## Finding the strain along [0001] under uniaxial stress that gives MoN (P6_3mc) a target volume per atom

At which strain along [0001] under uniaxial stress does the volume per atom of MoN (P6_3mc) reach 10.18 Å³, within 0.01 Å³? We answer this with PET-OMat-S calculations in UPET 0.3.1. The choice of setting is limited to -1, 0, +1 and +2 %.

First run: 0 %, giving 10.12 Å³. So far the value is too low. We know that stretching a crystal usually gives it more volume. The search therefore moves to +2 % and obtains 10.18 Å³. This value is within the tolerance of the target. The search took two runs in total.